### On finding a specified formation energy among crystals of 5 elements

One of 16 crystals of 5 elements is to be identified whose formation energy comes to -2.038 eV/atom, within 0.100 eV/atom. The candidates are calculated in turn with PBE in GPAW.

The following table lists the candidates together with their mean nearest-neighbour distance, taken from earlier calculations.

```
candidate              mean nearest-neighbour distance (Å)
CaNbFePbO6 (F-43m)                                   2.154
MgHfTiPbO6 (R3m)                                     2.014
Sr2Bi2BrClO4 (Amm2)                                  2.506
CsRbK2I2Br2 (I-4m2)                                  3.491
ZrTiSnPbO6 (Pmm2)                                    2.019
Al3Ga5Te2Se2S4 (P1)                                  2.389
Ba3ZrTiSnO9 (Amm2)                                   2.204
Cu2AgAuPd2Sn2 (Pm)                                   2.766
Ba2SrAl3Ge3H3 (R3)                                   2.157
NaLiHf4Cu2Se10 (Amm2)                                2.605
ZrHfTiVO8 (Cmm2)                                     1.930
K4Na4SiGe3As8 (C2)                                   2.772
Mn2Cd2AsPI2 (P3m1)                                   2.722
BaSr2HfTi2O9 (P-3m1)                                 2.158
Ca4Li4SbAs2P (Fmm2)                                  2.701
Al3Ga3Bi2Sb3As (Cm)                                  2.624
```

The selection relies on a trend found earlier for crystals of 5 elements: a larger mean nearest-neighbour distance mostly accompanies a higher formation energy.

The first calculation, for Ba2SrAl3Ge3H3, yields a formation energy of -0.509 eV/atom. Too high a result calls for a smaller mean nearest-neighbour distance. The candidate ZrHfTiVO8, at 1.930 Å, gives -2.971 eV/atom. A straight line through the last two results places the target at a mean nearest-neighbour distance of about 2.016 Å. Of the remaining candidates, MgHfTiPbO6 comes nearest (2.014 Å), and it gives -2.528 eV/atom. The result falls short of the target. The next candidate is therefore CaNbFePbO6, whose mean nearest-neighbour distance is larger at 2.154 Å. Its result is -2.040 eV/atom. This crystal is therefore the one sought, and the search ends.